Searching films that contain gallium for a chosen ionisation energy

Here the question is which of 15 films that contain gallium reaches an ionisation energy of 4.989 eV, within 0.040 eV. We answer it by calculating one candidate after another with PBE in Quantum ESPRESSO.

The following table reports the band gap of each candidate as known from earlier calculations.

```
candidate,crystal structure,film,band gap (eV)
Al2Ga2PN3(11-20),P3m1,8.3 Å,0.8
AlGa4Sb5(11-20),R3m,8.8 Å,0.6
AlGaInN3(11-20),P3m1,6.6 Å,1.1
Al2GaAsP2(11-20),P3m1,7.9 Å,1.3
Ga2In2AsPN2(11-20),–,"7 Å, P at the surface",0.2
Al4GaSb2As3(11-20),R3m,4.2 Å,1.6
GaAlSb2(11-20),P3m1,4.4 Å,1.4
Al2Ga2BiSbP2(11-20),–,"8 Å, Bi at the surface",1.1
Ga3Sb2P(110),–,"13 Å, P at the surface",0.2
Ga5BiSb4(11-20),R3m,8.9 Å,0.4
ScAl2Ga3N6(10-10),P31m,4.9 Å,1.7
Al2GaInN4(100),I-4,9.2 Å,0.5
Ga4As3P(010),Cm,10.1 Å,0.9
AlGa3BP5(100),–,"9 Å, B at the surface",0.9
GaIn4As5(100),Imm2,4.3 Å,1.5
```

Earlier results for films that contain gallium show that those with a larger band gap mostly have a higher ionisation energy, and this guides the choice of the next candidate.

The first candidate is ScAl2Ga3N6(10-10), and its ionisation energy is 5.705 eV. Too high, so we pick a crystal with a smaller band gap. The choice is Al2Ga2PN3(11-20), at 0.8 eV, which gives 4.654 eV. Too low, so we pick a crystal with a larger band gap. The choice is Al2GaAsP2(11-20), at 1.3 eV, which gives 5.457 eV. Since the value is too high, the search moves to Ga4As3P(010), whose band gap is smaller at 0.9 eV. Its result is 5.003 eV. This matches the target of 4.989 eV, and the search stops after four runs.